This search looks for the pressure that brings the lattice parameter a of Ni2SiGe (P2_1/m) to 5.29 Å within 0.01 Å, using the unnamed plane-wave code with PBE. Only the following settings are available for runs: 0, 2, 4, 6 and 8 GPa.

At 8 GPa, the first calculation comes out at 5.22 Å. We know that pressure usually shortens the lattice parameters. With the current value too low, the workflow steps to 6 GPa and obtains 5.24 Å. The direction is right and the step was too short. Going on to 4 GPa, we get 5.26 Å. We are getting closer but are not there yet, so we continue to 0 GPa and obtain 5.29 Å. Since the value is within the tolerance, the workflow stops at this point.

Every run so far appears in the table below, in the order in which it was made.

```
pressure (GPa)  a (Å)
8                5.22
6                5.24
4                5.26
0                5.29
```